**Which of the crystals of space group Fm-3m has the wanted maximum zone-centre phonon frequency without LO shift**

There are 10 crystals of space group Fm-3m to choose from, and the goal is a maximum zone-centre phonon frequency without LO shift of 308.0 cm⁻¹ within 20.0 cm⁻¹. Candidates are calculated in turn with PBE in VASP 6.6.1. Earlier calculations already provide the volume per atom of all candidates:

| candidate | volume per atom (Å³) |
|---|---|
| K2SiF6 | 15.658 |
| Sr2CaMoO6 | 14.422 |
| HfNiF6 | 16.204 |
| Sr2HfTiO6 | 13.168 |
| Ba3Sb | 42.297 |
| Li3Bi | 18.925 |
| Li3Cd | 18.313 |
| K2SnCl6 | 29.791 |
| Cs2GeF6 | 21.484 |
| Cs2RbBiF6 | 24.813 |

In earlier results for crystals of space group Fm-3m, the volume per atom and the maximum zone-centre phonon frequency without LO shift mostly move in opposite directions. A larger volume per atom therefore points to a lower maximum zone-centre phonon frequency without LO shift, and that guides the choice.

First up is Sr2CaMoO6. Its maximum zone-centre phonon frequency without LO shift comes out at 816.8 cm⁻¹. The last result lies above the target. Going to a larger volume per atom, the choice is K2SnCl6 with 29.791 Å³, giving 292.4 cm⁻¹. The value is acceptably close to 308.0 cm⁻¹, which makes this crystal the answer.